Target: a band gap of 6.35 eV, within 0.30 eV, among 11 crystals of the CsCl type. Each candidate is calculated in turn using HSE06 in the unnamed code.

Listed below is the mean atomic mass of each candidate, known beforehand.

| candidate | mean atomic mass (u) |
|---|---|
| LiF | 12.97 |
| AgF | 63.43 |
| KI | 83.00 |
| KF | 29.05 |
| KBr | 59.50 |
| PbSe | 143.09 |
| KCl | 37.27 |
| LaN | 76.46 |
| LiH | 3.97 |
| AgBr | 93.89 |
| BaTe | 132.47 |

Earlier results suggest that, within crystals of the CsCl type, the band gap is mostly smaller where the mean atomic mass is higher. This informs the next choice. The first candidate is KBr, with a band gap of 5.10 eV. That is too low. The next candidate has a lower mean atomic mass: KCl (37.27 u), which gives 6.23 eV. The result is close enough to the target, and the search among crystals stops here.